This section describes a search: at which pressure does the width of the top valence band of Ca3SbN (Pm-3m) come to 2.16 eV, within 0.01 eV? The calculations were done with PBEsol, using the unnamed plane-wave code. We can run the calculation at -2, -1, 0, 0.3, 0.7, 1.5, 3, 7.5 and 10 GPa, and at no other setting.

The search begins at 0 GPa, with a result of 2.10 eV.

The value is below the target. With only one point we cannot tell the direction, so we try 3 GPa next and get 2.16 eV. The result lies within the tolerance, which completes the search after two runs.